Runs at different values of the biaxial strain in the (001) plane were performed with PBE in GPAW in order to bring the density of Si3Sn (P-4m2) to 3.547 g/cm³, within 0.007 g/cm³. Runs can be carried out at -1.6, -0.8, 0, +0.8 and +1.6 % and at no other settings.

The search is started at 0 %, which yields 3.527 g/cm³. It is known that stretching a crystal usually lowers its density. With the value so far too low, -1.6 % was therefore calculated next, giving 3.597 g/cm³. The last two runs define a straight line that meets the target near -0.46 %. The closest setting that can be used is -0.8 %, which gives 3.561 g/cm³. The results for -0.8 % and 0 %, two adjacent settings, lie on either side of 3.547 g/cm³, and both lie outside the tolerance. -0.8 % gives the closest value, 3.561 g/cm³. A linear estimate between the two results places the target at about -0.47 %.